The aim was to find which of 11 crystals of space group Pmn2_1 had an effective hole mass of 0.63 mₑ, within 0.05 mₑ. The effective hole mass was calculated for one candidate at a time with PBEsol in GPAW.

The table below lists the minimum direct gap of the candidates, taken from earlier calculations.

| candidate | minimum direct gap (eV) |
|---|---|
| SnSiO4 | 2.0 |
| LiGaSeS | 0.8 |
| Al2SeS | 1.8 |
| InAlN2 | 1.1 |
| GeSnO4 | 1.0 |
| InAlSb2 | 0.5 |
| Al2SbAs | 0.8 |
| Au3PS4 | 1.2 |
| FeTeS | 0.5 |
| TaNbO5 | 2.9 |
| TiSiO4 | 1.7 |

Candidates were chosen using a trend seen in earlier results for crystals of space group Pmn2_1, where a larger minimum direct gap mostly came with a larger effective hole mass. First, Al2SeS was calculated, giving 0.84 mₑ. The result was above the target, and the next candidate was chosen with a smaller minimum direct gap. This was TiSiO4 (1.7 eV), which gave 1.70 mₑ. Contrary to the rule of thumb, TiSiO4 took the value further from the target. The minimum direct gap alone did not decide the outcome, and the search went on. To bring the value down, a smaller minimum direct gap was needed. InAlSb2, with a minimum direct gap of 0.5 eV, came next and gave 0.10 mₑ. To raise the value, a larger minimum direct gap was needed. InAlN2, with a minimum direct gap of 1.1 eV, came next and gave 0.43 mₑ. Being too low, this pointed to a crystal with a larger minimum direct gap. The choice was Au3PS4, with 1.2 eV, and it gave 0.65 mₑ. With this, the crystal matching 0.63 mₑ had been found, after five runs.